With PBE in VASP, the band gap of 10 crystals of space group Pm that contain nitrogen is calculated in turn to find one within 0.100 eV of 1.403 eV. These calculations use structures previously relaxed with PBEsol. The candidates and their known mean atomic mass are as follows:

| candidate | mean atomic mass (u) |
|---|---|
| Zr2TaVC2N2 | 58.3 |
| Al5Ga3N8 | 28.5 |
| SiGe5N8 | 35.9 |
| Al5In3N8 | 37.0 |
| Ta3Al3N8 | 52.6 |
| YAlGa2N4 | 38.9 |
| V3Al3N8 | 24.7 |
| Zr2NbCN2 | 52.6 |
| Si3Ge3N8 | 29.6 |
| Ti3Nb2Cr3N8 | 37.3 |

The choice is guided by earlier results for crystals of space group Pm that contain nitrogen: where the mean atomic mass is higher, values of band gap are mostly lower.

1. The first candidate is Al5In3N8, with a band gap of 1.644 eV.
2. This is more than the target, which points toward a higher mean atomic mass. YAlGa2N4, with 38.9 u, gives 1.336 eV.

That meets the target of 1.403 eV, and the search stops after two runs.